The question was at which biaxial strain in the (0001) plane the strain normal to the plane of Co3Pt2 (P-3m1) came to 0.8 %, within 0.1 %. This was answered by MACE-MPA-0 calculations in MACE. Only the settings -1.5, -0.75, +0.75 and +1.5 % were available for runs.

First run at +0.75 %: −0.6 %. Since the value was too low and a crystal that is stretched in a plane usually gets thinner across it, the setting was moved to −1.5 %. That run gave 1.2 %. A straight line through the last two runs reached the target at about −1.00 %. The nearest available setting was −0.75 %, which gave 0.6 %. The search stopped without success. Runs at the neighbouring settings −1.5 % and −0.75 % fell on either side of the target, 0.8 %, both outside the tolerance. −0.75 % was the closer, with 0.6 %. By linear interpolation the target corresponded to about −1.00 %.